# Phonon-limited hole mobility at 300 K of CdTe (zinc blende) as a function of strain along [110] under uniaxial stress

The task is to find the strain along [110] under uniaxial stress at which CdTe (zinc blende) has a phonon-limited hole mobility at 300 K of 134.4 cm²/(V s), within 2.0 cm²/(V s). The runs use PBEsol in Quantum ESPRESSO. Mobilities combine HSE06 bands (VASP) with GGA electron–phonon couplings (Quantum ESPRESSO). Runs can be made only at 0, +0.8, +1.6 and +2.4 %. Settings in between cannot be run.

At 0 %, the first run gives 102.8 cm²/(V s).

The first run used a setting at one end of the range. Its result was too low. Only settings on one side remain. The next run uses +1.6 % and gives 120.4 cm²/(V s).

The last two runs define a straight line. It hits the target near +2.87 %. The run at +2.4 %, the nearest setting, gives 135.3 cm²/(V s).

The target was 134.4 cm²/(V s). This result is within the tolerance, so the search ends.